## NbGa3 (I4/mmm): the share of Nb replaced by Mo needed for a wanted lattice parameter c

I search for the share of Nb replaced by Mo that brings the lattice parameter c of NbGa3 (I4/mmm) to 8.782 Å ± 0.003 Å, calculating with MACE-MPA-0 in MACE 0.3.16. Runs are available at 0, 6.25, 11.11 and 20 % and at no other settings.

Run one, at 0 %: 8.811 Å.

My first run used the setting at one end of the range, and its result came out too high. That leaves only settings on one side, so I ran 11.11 % next, which gives 8.781 Å. That is within the tolerance, so the search ends here.